This report tracks a search: we vary the share of W replaced by Fe for CoNiW2 (Pmmm) until its density reaches 13.1 g/cm³ within 0.3 g/cm³, calculating with PBEsol in VASP. We restrict the search to 0, 25, 50, 75 and 100 %, since the setup allows runs at these settings only.

Our first run uses 0 % and returns 15.7 g/cm³.

At the outermost setting the first run gives a value that is too high. The remaining candidates all lie on one side, and the next run, with 50 %, gives 12.9 g/cm³. This is within the tolerance, so the search ends.